Searching crystals of space group I4/mmm for a given c-axis phonon-limited resistivity at 300 K

Here the question is which of 9 crystals of space group I4/mmm has a c-axis phonon-limited resistivity at 300 K of 8.2 μΩ cm, within 0.4 μΩ cm. To answer it, I calculate the c-axis phonon-limited resistivity at 300 K with r2SCAN in the unnamed plane-wave code, one crystal at a time.

The table shows the Drude plasma energy of the candidates, taken from earlier calculations.

| candidate | Drude plasma energy (eV) |
|---|---|
| AlCu3 | 8.6 |
| NbMo2 | 7.3 |
| NiCu2 | 6.4 |
| TiTaAl2 | 5.0 |
| ZrH2 | 3.7 |
| SrCu2Ge2 | 5.9 |
| Hf2TaC3 | 5.7 |
| CaAg2Ge2 | 5.4 |
| TiAl3 | 4.4 |

Among crystals of space group I4/mmm, a higher Drude plasma energy mostly goes with a lower c-axis phonon-limited resistivity at 300 K, as earlier results show. This tells me which candidate to try. The first candidate is NiCu2. Its c-axis phonon-limited resistivity at 300 K comes out as 3.0 μΩ cm. The result lies below the target. Next I take TiTaAl2, with a lower Drude plasma energy of 5.0 eV, and obtain 17.3 μΩ cm. From the last two results, a straight line suggests a Drude plasma energy near 5.9 eV. I take SrCu2Ge2, the nearest of those left at 5.9 eV, and obtain 8.0 μΩ cm. After three runs, SrCu2Ge2 gives 8.0 μΩ cm and so meets the target.